**Finding a target bulk modulus among crystals that contain silicon**

Among 11 crystals that contain silicon, we looked for one with a bulk modulus of 141.67 GPa, within 6.00 GPa. The bulk modulus was calculated with Tersoff in LAMMPS, candidate by candidate. Earlier calculations gave the mean nearest-neighbour distance of each candidate. The table lists them.

```json
[
  {"candidate": "Si13Ge (Cm)", "mean nearest-neighbour distance (Å)": 2.354},
  {"candidate": "Si3Ge5 (P-43m)", "mean nearest-neighbour distance (Å)": 2.408},
  {"candidate": "Si13Ge (R3m)", "mean nearest-neighbour distance (Å)": 2.354},
  {"candidate": "SiGe (Pmma)", "mean nearest-neighbour distance (Å)": 2.382},
  {"candidate": "SiC (zinc blende)", "mean nearest-neighbour distance (Å)": 1.888},
  {"candidate": "SiC (P6_3mc)", "mean nearest-neighbour distance (Å)": 1.871},
  {"candidate": "Si7Ge5 (Cm)", "mean nearest-neighbour distance (Å)": 2.375},
  {"candidate": "Si9Ge (I-4)", "mean nearest-neighbour distance (Å)": 2.357},
  {"candidate": "Si9Ge (R3m)", "mean nearest-neighbour distance (Å)": 2.356},
  {"candidate": "Si11Ge3 (R3m)", "mean nearest-neighbour distance (Å)": 2.364},
  {"candidate": "Si9C (R3m)", "mean nearest-neighbour distance (Å)": 2.209}
]
```

Earlier results for crystals that contain silicon showed a pattern. Those with a larger mean nearest-neighbour distance mostly had a lower bulk modulus. This guided the choice.

The search began with Si3Ge5, which gave 83.56 GPa. This was too low. We picked Si9C, with a smaller mean nearest-neighbour distance of 2.209 Å. The result was 141.33 GPa. This was the one. It met the target of 141.67 GPa, and the search ended after two runs.